## Search over share of S replaced by Te for a chosen mean nearest-neighbour distance of BeS (zinc blende)

The mean nearest-neighbour distance of BeS (zinc blende) was to be brought to 2.1152 Å, within 0.0080 Å, by choosing the share of S replaced by Te. Each run used PBEsol in VASP. Runs were possible only at 0, 16.7, 66.7, 83.3 and 100 %.

Run 1 was made at 100 % and gave 2.4301 Å. Since the opening run sat at the edge of the available settings and came out too high, only one direction was left to search. 83.3 % followed and returned 2.2866 Å. A straight line through the two latest runs gave about 63 % for the target, so the next run was at 66.7 %, the closest available. It gave 2.2124 Å.

The result moved toward the target but fell short. A run further on, at 0 %, gave 2.0962 Å. A linear estimate from the last two runs put the target near 11 %. The run at 16.7 %, the closest setting available, gave 2.1166 Å. The result fell inside the tolerance, so no further runs were made. The search took five runs.

The table below records every run from this study in the order it was carried out.

```
share replaced (%),mean nearest-neighbour distance (Å)
100,2.4301
83.3,2.2866
66.7,2.2124
0,2.0962
16.7,2.1166
```